Our candidates are 10 crystals that contain yttrium. The goal is a mean nearest-neighbour distance of 1.98 Å, within 0.02 Å. Each calculation uses PBEsol in VASP and covers one crystal. The mean atomic mass is already known for every candidate. Here it is:

| candidate | structure | mean atomic mass (u) |
|---|---|---|
| YAlIn2N4 | I4/mmm | 50 |
| Y2C3N6 | C2/m | 27 |
| YB2C2 | P4/mbm | 27 |
| YSc2In2N5 | C2/c | 48 |
| Y4ZnP4O | P-43m | 56 |
| YGa3In2N6 | P31m | 51 |
| YMg | P-6m2 | 57 |
| YAl2CNO | R-3m | 31 |
| YSc2In2N5 | Amm2 | 48 |
| Y3AlO6 | Cm | 39 |

Earlier results for crystals that contain yttrium link the two properties: a higher mean atomic mass mostly comes with a larger mean nearest-neighbour distance. This holds for crystals that contain yttrium, and we use it to guide the choice.

Our first calculation is for YB2C2. It gives 1.75 Å. That is too low. So next we pick a crystal with a higher mean atomic mass: YAl2CNO, at 31 u. It gives 1.99 Å. This is the crystal we were looking for.